### Finding the biaxial strain in the (0001) plane at which Pb5Te2S3 (R-3m) has the desired volume per atom

This search concerns Pb5Te2S3 (R-3m): which biaxial strain in the (0001) plane brings its volume per atom to 29.70 Å³, within 0.05 Å³? Each run is a calculation with PBE in CP2K. The available settings are limited to -1.6, -0.8, 0, +0.8 and +1.6 %, and no runs can be made at other values.

A first run is made at 0 %. It gives 30.21 Å³.

The value obtained is too high. Physically, stretching a crystal usually gives it more volume. The search accordingly proceeds to -0.8 %, with a result of 29.96 Å³.

By a linear estimate from the last two runs, the target lies near -1.63 %. The closest available setting, -1.6 %, gives 29.71 Å³.

This is within the tolerance, and the search ends here.